We want to find the biaxial strain in the (0001) plane at which Ga2InBi3 (P3m1) has a mean nearest-neighbour distance of 2.810 Å, give or take 0.001 Å. To do so, we run calculations with PBE in GPAW. It helps to keep in mind that the calculations cover just -1.6, -0.8, 0, +0.8 and +1.6 %, and nothing beyond these settings.

The first run, at +1.6 %, gives 2.825 Å. With the current result too high, physics offers a clear hint: stretching a crystal usually moves its atoms apart. Following that hint, the search moves to +0.8 %, which gives 2.820 Å. The last two points, joined by a straight line, suggest about −0.80 %. So the next run is at −0.8 %, the nearest setting, with a result of 2.810 Å. That result lies within the tolerance, and the search ends here, after three runs.